This section describes a search for the biaxial strain in the (0001) plane that brings the density of GaInCu2O4 (P-3m1) to 6.57 g/cm³, with a tolerance of 0.02 g/cm³. All runs use PBEsol in VASP. Only the settings -2.4, -1.2, 0, +1.2 and +2.4 % are available for runs.

The search is started at 0 %, where 6.34 g/cm³ is found. The next setting is -1.2 %, since the value so far is too low and stretching a crystal usually lowers its density. The run with -1.2 % returns 6.45 g/cm³.

A linear estimate places the target at about -2.5 %. Since -2.4 % is the nearest setting available, the next run is made there, with a result of 6.57 g/cm³. The target is thereby met within the tolerance, so no further runs are made.